Which of 13 crystals that contain aluminium has a longitudinal speed of sound of 7.9 km/s, within 0.1 km/s? The longitudinal speed of sound is calculated with PET-OMat-S in UPET 0.3.1, one candidate at a time.

The candidates and their known mean atomic mass:

```
candidate   structure  mean atomic mass (u)
ZnAl4As4Se        R3m                  55.2
MnAl2Ag        P4/mmm                  54.2
Ti3AlRu2       P4/mmm                  62.1
TaAlMoC        P6_3mc                  79.0
Al6NiCu2        P-3m1                  38.6
AlGa2SbP2        P3m1                  58.4
HfTiTaAl9        Fmm2                  54.2
Al3GaB2Sb6       P31m                  75.2
Al2NiAg         P-6m2                  55.1
AlSb             Pa-3                  74.4
TiCrAlC        P6_3mc                  34.7
Al3SbAsP         P3m1                  51.4
Al4CoRh          R-3m                  45.0
```

Earlier results for crystals that contain aluminium show that those with a higher mean atomic mass mostly have a lower longitudinal speed of sound. This guides the choice of candidates.

Al3SbAsP comes first and gives 5.6 km/s. Below the target. Next is TiCrAlC, whose mean atomic mass is lower at 34.7 u, with a result of 7.9 km/s. This crystal is the one sought, and the search ends here.